## What pressure gives KYSn2O6 (Amm2) the lattice parameter b we are after

To find the pressure at which KYSn2O6 (Amm2) has a lattice parameter b of 5.6630 Å (within 0.0060 Å), I did a series of MACE-MPA-0 runs with MACE. We can run at 0, 2.5, 5 and 7.5 GPa, but not at anything in between or beyond those.

I started at 0 GPa, which gave 5.7428 Å.

Because pressure usually shortens the lattice parameters, a value that is too high tells you which side of the range to search. I therefore went to 2.5 GPa and got 5.7073 Å.

A straight line through the last two runs reaches the target at about 5.6 GPa. The nearest available setting is 5 GPa, which gave 5.6752 Å.

The last step helped but fell short, so the next run went further, to 7.5 GPa. The result was 5.6459 Å.

So the search ends without a match. The target, 5.6630 Å, falls between the results for the neighbouring settings 5 GPa and 7.5 GPa, and neither is within the tolerance. The closest result is 5.6752 Å, for 5 GPa. On a straight line between the two, the target would be met at about 6.0 GPa.

All the runs are set out below in chronological order.

```
pressure (GPa),b (Å)
0,5.7428
2.5,5.7073
5,5.6752
7.5,5.6459
```